**GeSnN2 (Ima2): band gap against biaxial strain in the (001) plane**

Exercise: at which biaxial strain in the (001) plane does the band gap of GeSnN2 (Ima2) reach 0.818 eV, within 0.006 eV? We answer this with r2SCAN calculations in VASP 6.6.1. Consider only -2.25, -1.5, -0.75 and 0 %, since runs at any other setting are not possible here.

We begin at 0 % and obtain 0.941 eV.

The first value is too high, and it was obtained at an end of the range. Only one direction is left. Setting -0.75 % gives 0.897 eV.

Drawing a straight line through the last two results puts the target near -2.10 %. The closest setting available is -2.25 %. It gives 0.821 eV.

The tolerance is satisfied, and the search is complete.